Sc3CoC4 (Immm): finding the right strain along [100] under uniaxial stress for a target volume per atom

Here's the question. At what strain along [100] under uniaxial stress does the volume per atom of Sc3CoC4 (Immm) reach 11.09 Å³, within 0.01 Å³? We answer it with PET-OMat-S calculations in UPET 0.3.1. The choices are -3, -2, -1 and 0 %. Those are the only settings we can run.

First run: 0 %. Result: 11.15 Å³. The last value was too high. We know stretching a crystal usually gives it more volume. That tells us the side to search. -1 % is next, and it gives 11.09 Å³. This one is within the tolerance. So we are finished. It took two runs.